### Searching crystals of space group I-4m2 that contain nitrogen for a chosen band gap

Among 10 crystals of space group I-4m2 that contain nitrogen, which one has a band gap of 0.667 eV (within 0.080 eV)? We compute candidates singly with PBE in CP2K.

We start from the mean nearest-neighbour distance of the candidates, which earlier calculations provide and the following table shows.

| candidate | mean nearest-neighbour distance (Å) |
|---|---|
| Al2GaN3 | 1.916 |
| Al2InSbN2 | 2.116 |
| AlGa4N5 | 1.955 |
| AlGa2Bi2N5 | 2.069 |
| In3SbN2 | 2.348 |
| YAl2Ga4SbN8 | 1.995 |
| Al2InN3 | 1.962 |
| Al2InAs2N | 2.282 |
| AlGa2In2N5 | 2.012 |
| Sc2AlGa2N5 | 2.000 |

We let earlier results guide the choice: for crystals of space group I-4m2 that contain nitrogen, the band gap is mostly smaller where the mean nearest-neighbour distance is larger.

We start with Al2GaN3, which gives 3.112 eV. Too high, so we turn to a larger mean nearest-neighbour distance and pick Al2InAs2N (2.282 Å). The result is 0.000 eV. Too low, so we turn to a smaller mean nearest-neighbour distance and pick Al2InSbN2 (2.116 Å). The result is 0.000 eV. Since the value is too low, we choose AlGa2In2N5, with a smaller mean nearest-neighbour distance of 2.012 Å, and obtain 0.701 eV. This meets the target 0.667 eV, so this crystal is the one we look for. The search ends after four runs.